Using PET-OMat-S in UPET, we calculate the Young's modulus of 11 crystals of three elements one by one until one reaches 239.7 GPa within 7.0 GPa.

Previous calculations supply the volume per atom for each candidate, listed here.

```
candidate,structure,volume per atom (Å³)
TiNbMo2,Cmmm,16.46
CoNi2Sn6,I4/mmm,20.33
PdPt3Ge4,Pm,16.80
Zn2CdO3,P6_3mc,13.84
Mo2SiGe3,Pm,15.64
MgCo4S6,R-3,14.13
Al5Cu3Ir,Imm2,14.83
PdPtSi2,Pmc2_1,15.21
Co4Ni3W,P-4m2,11.36
FeMoB8,C2/m,7.95
Co2NiMo,Pmm2,11.90
```

Among crystals of three elements, a larger volume per atom mostly goes with a lower Young's modulus, according to earlier results. The search uses this to pick the next candidate.

We begin with FeMoB8, which gives 475.9 GPa. The result exceeds the target. We therefore pick Al5Cu3Ir, whose volume per atom is larger at 14.83 Å³, and obtain 120.5 GPa. From a linear estimate, the target lies at a volume per atom of about 12.52 Å³. Among the candidates left, Co2NiMo is closest with 11.90 Å³, giving 242.8 GPa. With this result the search finds its crystal and stops after three runs.